Films that contain iron: locating a target work function

The target is a work function of 3.53 eV, within 0.03 eV, among 13 films that contain iron. Each candidate is calculated in turn with LDA, using VASP. Known values of the mean nearest-neighbour distance from earlier calculations are collected for all candidates here.

```
candidate        crystal structure                     film  mean nearest-neighbour distance (Å)
FeCo(110)                CsCl type                    3.9 Å                                2.304
Fe2Hg3Pd5(110)                   –  11 Å, Fe at the surface                                2.660
Fe3NiB2(110)                  Fmm2                    7.0 Å                                2.012
Fe2CoNi(110)                P4/mmm                    6.0 Å                                2.354
Fe3Ge(0001)               P6_3/mmc                    6.1 Å                                2.437
Fe2CoNi2Rh(100)                  –  12 Å, Rh at the surface                                2.401
Fe2Ni3(100)                   C2/m                    3.5 Å                                2.365
FeNi(0001)                       –   8 Å, Fe at the surface                                2.412
Fe2B(101)                   I4/mcm                    6.3 Å                                2.039
TiFeCoRe(110)                 P4mm                    8.3 Å                                2.325
NaFeO2(11-20)                 R-3m                    5.7 Å                                1.952
FeNi2Pt(110)                  Pmmm                    4.1 Å                                2.409
Fe2Ni5(111)                      –  14 Å, Fe at the surface                                2.419
```

Among films that contain iron, a larger mean nearest-neighbour distance has mostly gone with a larger work function in earlier results, and the search uses this to choose.

1. The first candidate is Fe2CoNi2Rh(100), with a work function of 5.41 eV.
2. Since the result exceeds the target, NaFeO2(11-20) follows, its mean nearest-neighbour distance being smaller at 1.952 Å. The result is 3.53 eV.

Here the crystal that was looked for is found, and no further candidates are needed.